The aim is to find the biaxial strain in the (001) plane at which the volume per atom of RbHgF3 (cubic perovskite) reaches 20.28 Å³, within 0.04 Å³. Calculations with PBE in VASP answer this. Runs were possible only at the settings 0, +1, +2 and +3 %.

The starting point is 0 %. It gives 19.80 Å³. The result so far is too low. It is known that stretching a crystal usually gives it more volume. The next run therefore uses +2 %. It gives 20.30 Å³. The run at +2 % gives 20.30 Å³, which is close enough to 20.28 Å³. This concludes the search.